**Locating a crystal with a chosen minimum direct gap among crystals of three elements**

The question here is which of 11 crystals of three elements has a minimum direct gap of 1.86 eV to within 0.10 eV. We calculate the minimum direct gap candidate by candidate with HSE06@PBE, using GPAW 26.7.0. We used structures that had previously been relaxed with PBEsol. For guidance we list the known mean atomic mass of each candidate:

```
candidate,mean atomic mass (u)
CsLaTe2 (R-3m),131.8
Zr2N2O (C2/m),45.3
GeSn2N4 (P2_1/m),52.3
ZnSiP2 (I-42d),38.9
HfTeO4 (Cmmm),61.7
Cs2PtF6 (P-3m1),63.9
MgCd2Se3 (P3m1),81.0
AlAgO2 (P6_3/mmc),41.7
Rb2SiF6 (Fm-3m),34.8
Al3BiAs2 (I-4m2),73.3
Ga3AlAs4 (Pm),67.0
```

For crystals of three elements, earlier results indicate that the minimum direct gap is mostly smaller where the mean atomic mass is higher. We rely on this when choosing candidates.

First in line is Al3BiAs2. Its minimum direct gap is 1.27 eV. Being below the target, this calls for a candidate with a lower mean atomic mass. Ga3AlAs4, at 67.0 u, gives 1.44 eV. The last two results, joined by a straight line, suggest a mean atomic mass of about 51.4 u. Among the remaining crystals, GeSn2N4 with 52.3 u is closest. Its result is 1.82 eV. This meets the target of 1.86 eV within the tolerance, so the search ends with this crystal.